# Selecting among films that contain tin by surface energy

Among 8 films that contain tin, one is sought whose surface energy is 1.652 J/m², within 0.030 J/m². Each candidate is calculated in turn, using PET-OMAD-S+D3(BJ) in UPET 0.3.1. The table below lists the mean nearest-neighbour distance of each candidate. These values come from earlier calculations.

| candidate | crystal structure | film | mean nearest-neighbour distance (Å) |
|---|---|---|---|
| CdSnO3(11-20) | R-3 | 5.5 Å | 2.0510 |
| SnSiO4(010) | Cmmm | 12.8 Å | 1.8407 |
| SrSnO3(001) | Pnma | 8.7 Å | 2.1050 |
| SnO2(110) | rutile | 10.1 Å | 2.0212 |
| ZnSnAs2(110) | I-42d | 8.3 Å | 2.4659 |
| MgSnO3(0001) | R-3 | 4.7 Å | 1.9397 |
| Sn3N4(0001) | P6_3/m | 5.2 Å | 1.9967 |
| SrSnS3(010) | Pnma | 5.8 Å | 2.5151 |

For films that contain tin, a larger mean nearest-neighbour distance mostly goes with a lower surface energy. The search uses this as a guide.

The search begins with CdSnO3(11-20), which gives 1.401 J/m². This lies below the target. A crystal with a smaller mean nearest-neighbour distance is tried next: SnSiO4(010), at 1.8407 Å. The result is 1.637 J/m². That matches the target. No further crystal needs to be checked.